# Finding the right strain along [001] under uniaxial stress for the band gap of ScAl2InN4 (P2/m)

For ScAl2InN4 (P2/m), we want a band gap of 2.910 eV (within 0.010 eV) and ask which strain along [001] under uniaxial stress gives it. Calculations with G0W0@PBEsol in VASP were used to find out. The geometries were relaxed first, using r2SCAN, and then kept fixed for these calculations. Our choice was restricted to the settings we could actually run, which were 0, +0.8, +1.6 and +2.4 %.

We started at 0 % and got 3.005 eV. The value from the first run, at the extreme setting, was too high. With only one direction left to go, we moved on to +1.6 %. This run gave 2.909 eV. That lies within the tolerance of the target, so no more runs are needed. To hit 2.910 eV exactly, interpolation between the runs suggests a setting of about +1.583 %.